The question considered is which of 8 crystals of two elements reaches a density of 3.941 g/cm³, with a tolerance of 0.090 g/cm³. The density is computed candidate by candidate, with Tersoff in LAMMPS 22 Jul 2025. The mean atomic mass of each candidate is already known and is listed below.

| candidate | structure | mean atomic mass (u) |
|---|---|---|
| SiGe3 | P-6m2 | 61.5 |
| Si3Ge2 | Imm2 | 45.9 |
| Si11Ge5 | Pm | 42.0 |
| SiO2 | P6_322 | 20.0 |
| SiGe | Cc | 50.4 |
| SiGe2 | C222_1 | 57.8 |
| Si7C | Amm2 | 26.1 |
| SiGe15 | P3m1 | 69.8 |

The choice of candidate is guided by earlier results for crystals of two elements: where the mean atomic mass is higher, the density is mostly higher as well.

The first calculation, for Si3Ge2, yields 3.627 g/cm³. Since the result is below target, SiGe is chosen for its higher mean atomic mass of 50.4 u. It gives 3.931 g/cm³. As the result falls within the tolerance, this crystal is the one the search was for.